We looked for a crystal with a maximum zone-centre phonon frequency without LO shift of 130.7 cm⁻¹, within 10.0 cm⁻¹, among 14 crystals that contain antimony. Each candidate was calculated in turn with PBEsol in VASP. The values of the mean atomic mass, known in advance for each candidate, are collected below.

| candidate | structure | mean atomic mass (u) |
|---|---|---|
| Cs2AgSbBr6 | Fm-3m | 97.49 |
| InB3Sb4 | P-43m | 79.29 |
| AlIn2SbP2 | P3m1 | 73.39 |
| AlGa3SbP3 | P3m1 | 56.35 |
| K2Mg2SbP | P4mm | 46.59 |
| Cu2SnSb | P-6m2 | 91.89 |
| VFeSb | half-Heusler | 76.18 |
| AlSbAsP | Pmn2_1 | 63.66 |
| Sn3Sb | Pmmm | 119.47 |
| Mg3Cd3Sb4 | P-42m | 89.72 |
| Al2In2Sb3As | Pmm2 | 90.48 |
| Al2BSb3 | P3m1 | 71.68 |
| B3SbP2 | Imm2 | 36.02 |
| Ga4SbAs2P | Cm | 72.68 |

For crystals that contain antimony, earlier work had found that the maximum zone-centre phonon frequency without LO shift tended to be lower when the mean atomic mass was higher. This served as a guide in choosing candidates.

1. A first calculation, for AlSbAsP, gave a maximum zone-centre phonon frequency without LO shift of 433.7 cm⁻¹.
2. This was too high, so a crystal with a higher mean atomic mass was taken next: Cs2AgSbBr6, whose mean atomic mass was 97.49 u. It gave 172.5 cm⁻¹.
3. Too high a value led to Sn3Sb, whose mean atomic mass of 119.47 u was higher. The calculation gave 133.2 cm⁻¹.

The search ended with Sn3Sb, whose value of 133.2 cm⁻¹ was close enough to 130.7 cm⁻¹.